Question: which of 16 crystals of space group I-42d has a minimum direct gap of 1.734 eV, within 0.100 eV? The minimum direct gap is calculated with PBE in VASP, one candidate at a time. The calculations use structures relaxed beforehand with PBEsol.

The mean atomic mass of each candidate is already known:

```
candidate  mean atomic mass (u)
GaInP2                    61.62
InAgS2                    71.70
AgGaS2                    60.43
MgSiN2                    20.10
In2AsP                    83.88
ZnCdTe2                  108.25
CdGeP2                    61.75
CuBS2                     34.62
GaAgSe2                   83.88
SiTe2                     94.43
ScCuSe2                   66.61
GeS2                      45.58
GaCuSe2                   72.80
ZnGeP2                    49.99
InCuTe2                  108.39
GaAgTe2                  108.20
```

For crystals of space group I-42d, earlier results indicate that the minimum direct gap is mostly smaller where the mean atomic mass is higher. The search uses this to decide which candidate to try. The first candidate is GaAgTe2. Its minimum direct gap is 0.343 eV. Below the target. A lower mean atomic mass is needed, so InAgS2 comes next, with 71.70 u. Its result is 0.391 eV. That is too low. So the next candidate has a lower mean atomic mass: CuBS2, with 34.62 u. It gives 1.725 eV. This is the crystal searched for. The search ends.